Using VASP 6.6.1 at the r2SCAN level, we search for the strain along [100] under uniaxial stress that brings the density of states near the Fermi level of SrCaRu2O6 (I-42m) to 0.75 states/eV per atom within 0.01 states/eV per atom. Runs are available at -2, -1, 0, +1 and +2 % and at no intermediate values.

We start at 0 % and obtain 0.80 states/eV per atom.

The value exceeds the target. Since a single run gives no direction, we try -2 % next, obtaining 0.86 states/eV per atom.

Following a straight line through the latest pair of runs points to roughly +1.7 %. The calculation at +2 % returns 0.75 states/eV per atom.

This lies within the tolerance of the target, so the search ends after three runs.